Which of the 14 crystals that contain sulfur reaches a density of 3.717 g/cm³, within 0.100 g/cm³? The candidates are calculated in turn with SevenNet-l3i5+D3(BJ), using SevenNet.

The following table gives the known mean atomic mass of every candidate.

| candidate | mean atomic mass (u) |
|---|---|
| BiSbTe2S (R3m) | 123.6 |
| Ge3SnSe4S4 (P1) | 65.1 |
| In2S3 (R-3m) | 65.2 |
| GaS (R-3m) | 50.9 |
| Zn3CdHg2S6 (Cm) | 75.2 |
| BaS2 (Cmce) | 67.2 |
| Ga2CS (R3m) | 45.9 |
| Cd3Bi2S2Cl8 (C2/m) | 73.5 |
| GeSnSe2S2 (P1) | 68.9 |
| Ga2SeS (P3m1) | 62.6 |
| BaCdSO (R3m) | 74.4 |
| W2Se3S (P3m1) | 106.1 |
| AgCSN (P2_1/m) | 41.5 |
| SnSeS (P3m1) | 76.6 |

In earlier results for crystals that contain sulfur, the mean atomic mass and the density mostly rise together: a higher mean atomic mass goes with a higher density. This is used to select the next candidate.

Starting with W2Se3S, the density is found to be 9.145 g/cm³.

The result exceeds the target. The next candidate therefore has a lower mean atomic mass: Ga2CS (45.9 u), which gives 4.839 g/cm³.

Too high. We move to a lower mean atomic mass and take AgCSN, whose mean atomic mass is 41.5 u. The result is 3.756 g/cm³.

This agrees with the target of 3.717 g/cm³ within the tolerance, which identifies the crystal sought after three runs.